We searched for the biaxial strain in the (001) plane that brought the mean nearest-neighbour distance of GaInCu2Se4 (I-4) to 2.4773 Å, within 0.0010 Å, using PBE calculations in GPAW. Runs could be carried out only at -2, -1, 0, +1 and +2 %.

A first run was made at 0 %. It gave 2.4710 Å.

The value at that point was too low. Since stretching a crystal usually moves its atoms apart, the next run used +1 %, which gave 2.4770 Å.

This was close enough to the target, and we stopped the search at that point.